We look for the share of Pb replaced by Sn that brings the entropy at 298 K of LaPb3 (Cu3Au type) to 57 J/(K·mol of atoms) (tolerance 1 J/(K·mol of atoms)), calculating with PET-OMAD-S in UPET 0.3.1. Runs are restricted to 0, 33.3, 66.7 and 100 %, and no other settings can be requested.

At 33.3 %, the calculation gives 54 J/(K·mol of atoms). The result lies below the target. To find the direction, a second run at 0 % follows, giving 58 J/(K·mol of atoms). This matches the target of 57 J/(K·mol of atoms) within tolerance. The search stops after two runs. An interpolation between the runs puts the exact value of 57 J/(K·mol of atoms) at about 8.3 %.